# The band gap of crystals that contain germanium: locating a chosen value

Here 16 crystals that contain germanium are searched for a band gap of 3.1 eV, within 0.2 eV, with one candidate at a time calculated by LDA in Quantum ESPRESSO 7.5. The crystal structures had been relaxed with HSE06 before these calculations.

The table below lists the mean atomic mass, already known, for each candidate.

| candidate | structure | mean atomic mass (u) |
|---|---|---|
| MgGeSb2 | I-42d | 85.1 |
| Ag2HgGeSe2S2 | Fmm2 | 88.9 |
| MgGeO3 | Cmcm | 29.0 |
| ZnCu2GeS4 | I-42m | 49.2 |
| Ga2GeS | I-42d | 61.0 |
| Hf2SiGeO8 | I-4m2 | 48.8 |
| Ga4SiGeS2 | I-4 | 55.5 |
| SiGeO4 | P2_1 | 27.5 |
| MgGeAs2 | I-42d | 61.7 |
| Mg2SiGeO6 | C2/m | 24.5 |
| ZnCu2GeS4 | Ama2 | 49.2 |
| PbGeO3 | cubic perovskite | 65.6 |
| SiGe | P-6m2 | 50.4 |
| Si3Ge3N8 | R3 | 29.6 |
| ZnGeO3 | R-3 | 37.2 |
| HfGeO4 | I4_1/amd | 52.5 |

For crystals that contain germanium, earlier results indicate that the band gap is mostly smaller where the mean atomic mass is higher. The search uses this as a guide.

To begin with, Ag2HgGeSe2S2 is calculated and yields 0.0 eV. Since the result is too low, the next candidate has a lower mean atomic mass. This is Ga4SiGeS2, at 55.5 u, and it gives 0.8 eV. That is too low, so a crystal with a lower mean atomic mass comes next: Si3Ge3N8, whose mean atomic mass is 29.6 u. It gives 3.2 eV. The crystal thus meets the target within the tolerance, and the search ended.